There are 9 candidates, all crystals that contain zinc. The goal is a Debye temperature of 196.4 K, with a tolerance of 10.0 K. Calculations use SevenNet-l3i5 in SevenNet 0.13.0, one crystal at a time. Earlier calculations give the mean nearest-neighbour distance of each candidate:

```
candidate            mean nearest-neighbour distance (Å)
MgZnCd2O4 (P3m1)                                  2.0522
ZnAl2O4 (spinel)                                  1.9393
MgZn2CdO4 (P3m1)                                  2.0172
BaZn4Si3 (P4/mmm)                                 2.6590
MgSc4ZnO8 (F-43m)                                 2.0678
Zn4SiGeO8 (I-4)                                   1.7925
NbZn2 (cubic Laves)                               2.6683
ZnTe (P6_422)                                     2.7162
MgZnF4 (I4_1md)                                   2.0236
```

The choice is guided by earlier results for crystals that contain zinc. There, a larger mean nearest-neighbour distance usually means a lower Debye temperature.

Candidate one is ZnAl2O4. Result: 720.0 K. The result exceeds the target. So the search moves to a larger mean nearest-neighbour distance, picking ZnTe (2.7162 Å). The result is 201.6 K. This crystal meets the target of 196.4 K. The search stops.